Goal: a mean nearest-neighbour distance of 2.2535 Å, within 0.0400 Å, among 12 crystals of two elements. Candidates are calculated singly with rev-vdW-DF2 in CP2K. The mean atomic mass of each candidate is already known and is listed below.

```
candidate	structure	mean atomic mass (u)
Si3Ge5	P3m1	55.9
ScB2	P6/mmm	22.2
Li2Au	R3m	70.3
Ge3N4	I-43d	39.1
SrPd5	P6/mmm	103.3
P3N5	Imm2	20.4
CaS	rock salt	36.1
Se3S5	Cm	49.7
RuMo	WC type	98.5
TiCu	P4/nmm	55.7
NbAl	Cmmm	59.9
Mg3As2	Pn-3m	44.6
```

The choice of candidate rests on a trend from earlier results for crystals of two elements. Those with a higher mean atomic mass mostly show a larger mean nearest-neighbour distance. First comes RuMo, whose mean nearest-neighbour distance is 2.7348 Å. Above the target: the next choice is NbAl, with a lower mean atomic mass of 59.9 u, giving 2.8254 Å. Against the rule of thumb, NbAl moved the value away from the target. The mean atomic mass alone does not decide the outcome. Since that is too high, we choose P3N5, with a lower mean atomic mass of 20.4 u, and obtain 1.6812 Å. A straight line through the last two results puts the target at a mean atomic mass of about 40.2 u. Of the remaining candidates, Ge3N4 comes nearest, at 39.1 u, and gives 1.8723 Å. This is too low, so the next candidate has a higher mean atomic mass: Si3Ge5, at 55.9 u. It gives 2.4338 Å. From a straight line through the two latest results, the target lies at a mean atomic mass of roughly 50.5 u. We take Se3S5, with 49.7 u, and obtain 2.2341 Å. This crystal is the one sought, and the search ends.